The task is to find the share of Te replaced by O at which ZnTe (zinc blende) has a maximum zone-centre vibration frequency of 451.72 cm⁻¹. A deviation of 20.00 cm⁻¹ is allowed. Each run is a calculation with PET-OMAD-S, done in UPET 0.3.1. The allowed settings are 0, 25, 75 and 100 %. We cannot run a calculation at any other setting.

We start at 25 %. The result is 342.18 cm⁻¹. Too low. With one point we cannot tell which way to move. So we try 0 %. The result is 183.76 cm⁻¹.

The last step went the wrong way. So the next run is at 75 %, on the other side. It gives 401.80 cm⁻¹. Draw a straight line through the last two results. It meets the target near 92 %. We run at 100 %, the closest setting. The result is 524.95 cm⁻¹. The search ends without a match. The results for 75 % and 100 % lie on either side of 451.72 cm⁻¹. Both miss the tolerance. We report 75 %, which comes closest with 401.80 cm⁻¹. Drawing a straight line between the two results gives about 85 % for the target.